# A prescribed density for SrCaSi (Pnma) and the biaxial strain in the (001) plane required to reach it

The following question is considered: at which biaxial strain in the (001) plane is a density of 2.773 g/cm³ obtained for SrCaSi (Pnma), within 0.005 g/cm³? It is answered by calculations with r2SCAN in VASP. The settings open to calculation are restricted to -1, 0, +1 and +2 %.

A first calculation is made at 0 %, giving 2.841 g/cm³. Because the current result is too high and stretching a crystal usually lowers its density, the search proceeds to +2 %. The value found there is 2.775 g/cm³. The tolerance is thereby met, and no further runs are needed.